Let's find, for HfTi2NbO8 (Cm), the biaxial strain in the (001) plane at which the volume per atom is 13.22 Å³, allowing 0.02 Å³ either way. The calculations are done with PBEsol in VASP. The runs available to us cover -0.75, 0, +0.75 and +1.5 %, and nothing in between.

Our first run is at 0 %, and it returns 12.95 Å³.
So far the result is too low. We know that stretching a crystal usually gives it more volume. That points us to +0.75 %, which comes out at 13.08 Å³.
If the change were linear, the target would be at about +1.56 %. Nearest to that is +1.5 %, and the run there gives 13.21 Å³.
Close enough to 13.22 Å³, and the search ends after three runs.